Among 11 crystals that contain gallium, we search for one whose mean nearest-neighbour distance equals 1.769 Å to within 0.040 Å. Each candidate is calculated in turn with PBE in SIESTA.

We start from the mean atomic mass of the candidates, which is known and listed here.

```
candidate      structure  mean atomic mass (u)
Ga2Pt       antifluorite                111.51
AlGaO3            Pmn2_1                 28.94
ScGaCu2O4          P-3m1                 38.22
Ga4AsP3             Pmm2                 55.84
NaGa4             I4/mmm                 60.38
GaInTe3             C2/m                113.47
SrLi2Ga             R-3m                 42.81
Ga2Ge2O7           Fd-3m                 36.06
AlGaIn2Sb4           R3m                101.67
Al2GaIn5P8          Fmm2                 59.10
LiGaO2              R-3m                 27.17
```

Earlier results give a useful pointer here: among crystals that contain gallium, those with a higher mean atomic mass tend, in most cases, to have a larger mean nearest-neighbour distance as well.

A first calculation on Al2GaIn5P8 yields 2.467 Å.

Since the value is too high, we move to a crystal with a lower mean atomic mass, namely AlGaO3 at 28.94 u. Its result is 1.763 Å.

That crystal meets the target within the tolerance, so the search concludes here, having taken two runs.